We search 13 crystals that contain lanthanum for one with a volume per atom of 21.8 Å³, within 0.4 Å³, and calculate the volume per atom with PBEsol in GPAW for one candidate at a time.

The table below lists the mean atomic mass of each candidate, which is already known.

| candidate | structure | mean atomic mass (u) |
|---|---|---|
| LaYTaNbO8 | C2 | 52.47 |
| LaNi2Si | R-3m | 71.10 |
| LaIr2 | cubic Laves | 174.45 |
| LaLuS2 | P4/mmm | 94.50 |
| LaAg2 | cubic Laves | 118.22 |
| LiLaAg4Ge4 | P4mm | 86.78 |
| LaYV2O6 | Pmn2_1 | 42.57 |
| La2Be3Sb4 | P-6m2 | 87.99 |
| LaNiCu4 | Cmmm | 75.30 |
| NaLaNb2O6 | P4/mmm | 44.37 |
| LaLuV2O8 | I-4m2 | 45.31 |
| La2FeO4 | I4/mmm | 56.81 |
| La2In3Pt3 | Amm2 | 150.94 |

Among crystals that contain lanthanum, a higher mean atomic mass mostly goes with a larger volume per atom, according to earlier results. The search uses this to pick candidates.

We start with LaLuV2O8, which gives 13.8 Å³.

We are below the target and move to a higher mean atomic mass: LaAg2, at 118.22 u, yields 22.1 Å³.

This is the crystal in question, and the search ends after two runs.